# A chosen volume per atom sought among crystals of space group Pm-3n

Calculations with LDA in VASP, one candidate at a time, look for a volume per atom of 17.78 Å³ within 0.20 Å³ among 15 crystals of space group Pm-3n.

Mean atomic mass, already known, for each candidate:

| candidate | mean atomic mass (u) |
|---|---|
| Nb3Ir | 117.7 |
| V3Pt | 87.0 |
| Nb3Al | 76.4 |
| Mo3Sn | 101.6 |
| V3Ni | 52.9 |
| Ta3Al | 142.5 |
| AgMo3 | 98.9 |
| V3Ge | 56.4 |
| MgO | 20.2 |
| Nb3Ge | 87.8 |
| Nb3Sb | 100.1 |
| Mo3Ge | 90.1 |
| Mo3Si | 79.0 |
| V3Pd | 64.8 |
| Ta3Sb | 166.2 |

In earlier results for crystals of space group Pm-3n, mean atomic masses and volumes per atom mostly rise together: a higher mean atomic mass usually means a larger volume per atom. This guides the choice. The first candidate, V3Ge, gives 12.68 Å³. Since the result falls short, the next pick has a higher mean atomic mass: Ta3Al at 142.5 u, yielding 16.75 Å³. Linear estimate for mean atomic mass: about 164.3 u. Next Ta3Sb, the nearest remaining at 166.2 u: 17.71 Å³. Match found after three runs: this crystal meets 17.78 Å³ within tolerance.